This section determines the biaxial strain in the (0001) plane at which In4Te2SeS (P3m1) attains a density of 5.44 g/cm³, within 0.01 g/cm³, using SevenNet-l3i5+D3(BJ) calculations carried out in SevenNet 0.13.0. Calculations are available at -4.5, -3, -1.5 and 0 % and at no other settings.

At 0 %, the starting point, the result is 5.36 g/cm³. So far the result is too low. It is known that stretching a crystal usually lowers its density, and this points the search toward -3 %. The value there is 5.51 g/cm³. Fitting a straight line to the last two runs gives an estimate of about -1.6 % for the target. With -1.5 % as the nearest available setting, the result is 5.44 g/cm³. Since this falls within the tolerance, the search is complete.